## Which biaxial strain in the (0001) plane gives the target maximum atomic spin moment for CdNiSe2 (R3m)

The target was a maximum atomic spin moment of 0.77 μB for CdNiSe2 (R3m), with a tolerance of 0.01 μB, and the setting to find was the biaxial strain in the (0001) plane. All runs used PBE in VASP. Only the settings -0.8, 0, +0.8 and +1.6 % were available for runs, so I could not check anything in between.

I started at 0 %, which gave 0.69 μB. This was too low. With only one result I could not tell which way to move, so the second run was at +1.6 %, giving 0.76 μB. With that run inside the tolerance, the search was complete after two runs.